We look for the pressure at which the volume per atom of Sn3Te2Se (I4/mmm) reaches 29.0 Å³, within 0.1 Å³, using PBEsol in VASP. Runs can only be done at 0, 1, 2, 3 and 4 GPa.

First, at 0 GPa: 29.5 Å³. Next comes 2 GPa, chosen because pressure lowers the volume per atom and the value so far is too high. This run gives 28.5 Å³. Linearly, the last two runs point to about 1.0 GPa. Running at 1 GPa, the nearest available, yields 29.0 Å³. Since this falls within the tolerance, no further run is needed.

Each of the runs just described is listed below, in the order in which it was made.

\begin{tabular}{lr}
\hline
pressure (GPa) & volume per atom (Å³) \\
\hline
0 & 29.5 \\
2 & 28.5 \\
1 & 29.0 \\
\hline
\end{tabular}